Finding the biaxial strain in the (0001) plane at which SiGe (P3m1) reaches a target band gap

To answer at which biaxial strain in the (0001) plane the band gap of SiGe (P3m1) reaches 0.169 eV within 0.005 eV, runs with GFN1-xTB in tblite 0.8.0 are carried out. Within this work, runs are possible at -0.8, 0, +0.8 and +1.6 % and at no other settings.

At +0.8 %, the first run yields 0.252 eV. One run does not reveal in which direction a lower value lies, so a second run is made at 0 %. The result is 0.220 eV.

Drawing a straight line through the last two results puts the target at about -1.27 %, so the next run is at -0.8 %, the nearest setting available. It gives 0.170 eV. With this value inside the tolerance, the search is complete after three runs.